Target: a Young's modulus of 87.72 GPa, within 2.00 GPa, among 11 crystals that contain zinc. Each candidate is calculated separately with SevenNet-0+D3(BJ) in SevenNet 0.13.0. For each candidate, the mean nearest-neighbour distance from earlier calculations is as follows.

| candidate | structure | mean nearest-neighbour distance (Å) |
|---|---|---|
| ZnCd2O3 | Cmc2_1 | 2.061 |
| ZnGa2Se2S2 | Cmm2 | 2.349 |
| ZnGa2SiAs4 | I-42m | 2.406 |
| Mg2Zn3Cd2Te7 | R3m | 2.700 |
| ZnCl2 | P4_2/nmc | 2.292 |
| Zn4TeSe3 | P3m1 | 2.476 |
| ZnSe | zinc blende | 2.453 |
| MgZnAl4O8 | F-43m | 1.927 |
| Mg2Zn2CdO5 | R3m | 1.999 |
| ZnSn7O8 | Cm | 2.171 |
| Zn6Te5Se | C2 | 2.567 |

Earlier results for crystals that contain zinc show that those with a larger mean nearest-neighbour distance mostly have a lower Young's modulus. That guides which candidate to try. Candidate 1 is ZnCd2O3, with a Young's modulus of 62.27 GPa. The result is below the target, so the next candidate should have a smaller mean nearest-neighbour distance. MgZnAl4O8 has 1.927 Å and comes out at 233.37 GPa. The last two results, joined by a straight line, point to a mean nearest-neighbour distance of about 2.041 Å. Among the candidates left, Mg2Zn2CdO5 is nearest, with 1.999 Å, and gives 86.96 GPa. So this crystal is the one, and no further candidates need checking.